# Finding a target formation energy among crystals that contain zinc

Among 11 crystals that contain zinc, I searched for the one whose formation energy is -0.96 eV/atom, with a tolerance of 0.07 eV/atom. I calculated the formation energy for each candidate in turn using LDA in SIESTA. I started from earlier calculations of the mean nearest-neighbour distance, which I collected for all candidates in this table:

| candidate | structure | mean nearest-neighbour distance (Å) |
|---|---|---|
| Zn4Te2SeS | P3m1 | 2.4568 |
| Zn3Te2Se | Imm2 | 2.5059 |
| Zn2Ga2Se5 | P-3m1 | 2.5469 |
| Mg2ZnCdS2O2 | Pm | 2.0826 |
| Hf2Zn2GeO8 | C2/m | 1.9563 |
| ZnCu2GeSe2S2 | Fmm2 | 2.2920 |
| Zn2SnSe3 | Immm | 2.6574 |
| MgZn3O4 | P3m1 | 1.9540 |
| Zn2Ga2Te5 | P-3m1 | 2.7593 |
| Zn4GaCuO6 | P2/m | 2.0343 |
| TiZnCu2Se2S2 | Fmm2 | 2.2863 |

Among crystals that contain zinc, a larger mean nearest-neighbour distance mostly goes with a higher formation energy, according to earlier results. This helped me decide which candidate to try. My first calculation was for MgZn3O4, with a result of -2.08 eV/atom. To bring the result up, I went to ZnCu2GeSe2S2, which has a larger mean nearest-neighbour distance (2.2920 Å). Its result was -0.38 eV/atom. The straight line through the two most recent results meets the target at a mean nearest-neighbour distance of about 2.1767 Å. The nearest candidate still left was Mg2ZnCdS2O2 (2.0826 Å), which gave -1.62 eV/atom. Using the last two results for a linear estimate, I expected the target at a mean nearest-neighbour distance of about 2.1941 Å. Among the remaining crystals, TiZnCu2Se2S2 with 2.2863 Å was the nearest, and its result was -0.64 eV/atom. In the end, the search gave no crystal in the range I needed. My results and the search rule placed the wanted mean nearest-neighbour distance between 2.0826 Å and 2.2863 Å, and none of the candidates still open to me has a value there. The nearest result I obtained belongs to TiZnCu2Se2S2, with -0.64 eV/atom.